The question is at which strain along [0001] under uniaxial stress the volume per atom of Al4InP5 (R3m) reaches 21.35 Å³, to within 0.01 Å³. Calculations with VASP at the PBEsol level are used to answer it. Calculations are, however, available only at -0.5, 0, +0.5 and +1 %, so the answer must be drawn from these settings alone.

We begin at +0.5 %, which gives 21.45 Å³. 0 % is the setting taken next. The reasoning is straightforward: the value is at present too high, and stretching a crystal usually gives it more volume. At 0 % the calculation gives 21.39 Å³. On a linear estimate, the target should be met at approximately -0.33 %. The closest setting on offer is -0.5 %, and there the result is 21.33 Å³. Between the neighbouring settings -0.5 % and 0 % the result passes through the target of 21.35 Å³, but neither setting brings it within the tolerance. The nearest result is that of -0.5 %, namely 21.33 Å³. Interpolating linearly, the target would be reached at approximately -0.33 %.